### Setting biaxial strain in the (100) plane to obtain a target density for SrSi (Cmcm)

The aim was to find the biaxial strain in the (100) plane at which the density of SrSi (Cmcm) reached 3.346 g/cm³, within 0.008 g/cm³. Calculations with PBE in GPAW 26.7.0 were used to answer this. Only the settings -1.2, 0, +1.2 and +2.4 % were available for the runs.

At −1.2 %, the first run gave 3.509 g/cm³.

The run left the value too high. As stretching a crystal usually lowers its density, the setting was moved to 0 %, and the result was 3.452 g/cm³.

The last two runs, joined by a straight line, pointed to about +2.2 %. At +2.4 %, the closest available setting, the result was 3.341 g/cm³.

With the result within the tolerance around the target of 3.346 g/cm³, the search was complete after three runs.